An effective electron mass of 0.364 mₑ, to within 0.070 mₑ, is sought among 11 crystals of space group Amm2. Each candidate in turn is calculated with r2SCAN in GPAW. The following table lists the band gap of the candidates, drawn from calculations carried out earlier.

```
candidate      band gap (eV)
MgZn3O4                 1.77
Sr2HfTiO6               2.96
CsK3Ti2Ag4Te8           1.07
KHf2AsO6                3.80
ZnCdSn4O10              1.32
NbPb2BiO6               1.97
CsK5S6                  1.83
Zr3GeO8                 3.28
SnAs2H5CI3              1.00
Ta3VO10                 2.30
KScTi2O6                2.83
```

Among crystals of space group Amm2, a larger band gap has mostly gone with a larger effective electron mass in earlier results, and the choice of candidates is guided by this.

For NbPb2BiO6, the first candidate, the effective electron mass comes out at 0.587 mₑ. This is too high, so the next candidate has a smaller band gap: MgZn3O4, with 1.77 eV. It gives 0.261 mₑ. On a straight line through the two latest results, the target corresponds to a band gap of about 1.83 eV. Among the remaining candidates CsK5S6 is nearest, with 1.83 eV. Its value is 0.526 mₑ. The search ends here without a result. By the rule applied and the data gathered, the band gap of the wanted crystal ought to lie between 1.77 eV and 1.83 eV. No remaining candidate has a value in this window. The closest approach was 0.261 mₑ, for MgZn3O4.